The biaxial strain in the (001) plane that gives TeO2 (P4_12_12) a chosen minimum direct gap

The question here is at which biaxial strain in the (001) plane the minimum direct gap of TeO2 (P4_12_12) reaches 3.36 eV, within 0.01 eV. It is answered with r2SCAN calculations in VASP. For this question the available runs cover 0, +1, +2 and +3 % only.

Starting at 0 %, the calculation gives 3.48 eV. Too high at the extreme setting, so the next run moves inward. At +1 % the result is 3.44 eV. A linear estimate from the last two results puts the target near +3.0 %, so the next run is at +3 %, the closest setting available, and gives 3.35 eV. The value is close enough to the target of 3.36 eV, which ends the search after three runs.